This search covers 11 films with (001) faces. It looks for a work function of 4.32 eV, within 0.05 eV. Each run is a PBEsol calculation in GPAW for a single candidate.

Known values of the mean nearest-neighbour distance from earlier calculations are listed for all candidates.

| candidate | crystal structure | film | mean nearest-neighbour distance (Å) |
|---|---|---|---|
| GeSb(001) | rock salt | 8.6 Å | 2.79 |
| ZrVC2(001) | – | 9 Å, V at the surface | 2.06 |
| Mg3Ni2O5(001) | – | 10 Å, Ni at the surface | 2.07 |
| ScSe(001) | – | 8 Å, Sc at the surface | 2.61 |
| MgAlCuSi(001) | – | 7 Å, Si at the surface | 2.46 |
| WMo2Si6(001) | C222 | 6.6 Å | 2.52 |
| HfSi(001) | Pnma | 10.4 Å | 2.55 |
| PtAs2(001) | C2/m | 22.1 Å | 2.51 |
| GaPd2(001) | Pnma | 3.9 Å | 2.50 |
| CoPdSiGe(001) | P2_1 | 9.4 Å | 2.35 |
| Ti2WGe6(001) | C222 | 13.4 Å | 2.60 |

The choice of candidates relies on earlier results for films with (001) faces. There, the work function mostly falls as the mean nearest-neighbour distance rises. Those with a larger mean nearest-neighbour distance mostly have a smaller work function. The first calculation is for PtAs2(001). The result is 4.73 eV. Too high. The next pick is ScSe(001), whose mean nearest-neighbour distance is larger, at 2.61 Å. It gives 3.04 eV. By a straight line through the last two points, the target needs a mean nearest-neighbour distance of about 2.53 Å. Of the remaining crystals, WMo2Si6(001) is closest with 2.52 Å. It yields 4.32 eV. This crystal is the one sought. The search ends after three runs.